Target maximum zone-centre phonon frequency without LO shift across crystals of space group P4mm that contain oxygen

This search looks for a maximum zone-centre phonon frequency without LO shift of 790 cm⁻¹, within 8 cm⁻¹, among 8 crystals of space group P4mm that contain oxygen, calculating one candidate at a time with PBE in the unnamed code.

From earlier calculations, the candidates have the following mean nearest-neighbour distances:

```
candidate   mean nearest-neighbour distance (Å)
HfTi2Sn3O9                                 2.01
HfTi2Pb3O9                                 2.03
SrTi2PbO6                                  2.04
WMoO6                                      1.82
Ti2SnPb3O9                                 2.03
AgBiO2                                     2.29
Ba2ZrTiO6                                  2.19
HfTi2Ge3O9                                 1.96
```

Among crystals of space group P4mm that contain oxygen, earlier results link a larger mean nearest-neighbour distance to a lower maximum zone-centre phonon frequency without LO shift in most cases. The search uses this.

The search starts with HfTi2Sn3O9, which gives 878 cm⁻¹. Since the result lies above the target, HfTi2Pb3O9 comes next, with a larger mean nearest-neighbour distance of 2.03 Å. Its value is 848 cm⁻¹. A larger mean nearest-neighbour distance should lower the result, so SrTi2PbO6 (2.04 Å) follows and gives 787 cm⁻¹. This crystal fits the target, and no further candidates are needed.